Target for this search: a volume per atom of 18.60 Å³, within 0.40 Å³, among 13 crystals of space group P6_3mc. The candidates are calculated one by one with r2SCAN in the unnamed code.

The candidates and their known values of the mean atomic mass are listed below.

| candidate | mean atomic mass (u) |
|---|---|
| NbGaGe2 | 76.97 |
| CuCSN | 30.41 |
| LuAuGe | 148.19 |
| ZrSiC2 | 35.83 |
| SiGeO4 | 27.45 |
| NaMgSb | 56.35 |
| CuGeSN | 45.56 |
| Zr2Mo2SiC3 | 54.81 |
| YAgSn | 105.16 |
| CuSiSN | 34.42 |
| ErNbInC | 96.75 |
| ZnHgS2 | 82.52 |
| Al2GaN3 | 27.62 |

Earlier results for crystals of space group P6_3mc show that those with a higher mean atomic mass mostly have a larger volume per atom. This trend guides the choice of candidates here. First, NaMgSb was calculated, giving 32.39 Å³. As the value is too high, the search moved to a lower mean atomic mass, choosing SiGeO4 (27.45 u). The calculation gave 18.70 Å³. This identifies the crystal in question, and no further candidates were examined.